At which pressure does the volume per atom of NbAl6W (P4/mmm) come to 15.006 Å³, within 0.080 Å³? The question is addressed by calculations with PBEsol, carried out in the unnamed plane-wave code. Calculations are available only at 0, 4, 8, 12 and 16 GPa, so the question can be answered only for these settings.

Starting at 8 GPa, the calculation returns 14.503 Å³. It is known that pressure lowers the volume per atom. With the current value too low, the search therefore continues at 4 GPa, where the result is 14.855 Å³. Although the last step went the right way, it fell short, so the next run is made further on at 0 GPa. It yields 15.256 Å³. The target 15.006 Å³ falls between the results for 0 GPa and 4 GPa, which are adjacent settings. Both miss the tolerance. Closest: 4 GPa, at 14.855 Å³. A straight line between the two results crosses the target near 2.5 GPa.